Using the biaxial strain in the (001) plane to reach a given mean nearest-neighbour distance for AlInCu2O4 (C2/m)

The task is to find the biaxial strain in the (001) plane at which AlInCu2O4 (C2/m) has a mean nearest-neighbour distance of 1.888 Å, within 0.001 Å. The calculations are carried out with r2SCAN in the unnamed code. The runs are restricted to -1, -0.5, 0, +0.5 and +1 %, and no other settings can be used.

Starting at -0.5 %, we obtain 1.883 Å. The value so far is too low. Since stretching a crystal usually moves its atoms apart, the next setting should be +0.5 %, which gives 1.894 Å.

A linear estimate from the last two runs puts the target at about -0.05 %. The nearest setting we can use is 0 %, giving 1.888 Å. As this falls within the tolerance, we stop the search, having made three runs in total.

All of the runs mentioned in this section are set out in the table below, in order of when they were carried out.

```
strain (%),mean nearest-neighbour distance (Å)
-0.5,1.883
0.5,1.894
0,1.888
```